The question: at which pressure does the band gap of Al3Ga5As8 (Cm) reach 1.456 eV, within 0.005 eV? Calculations with r2SCAN in VASP answer it. Only the settings 0, 2, 4 and 8 GPa are open to us.

At 0 GPa, the first run yields 1.281 eV. The search starts at the edge of the range of settings. That first value is already too low. So every remaining candidate lies on one side. Next comes 4 GPa. The result is 1.456 eV. This falls within the tolerance. No further runs are needed.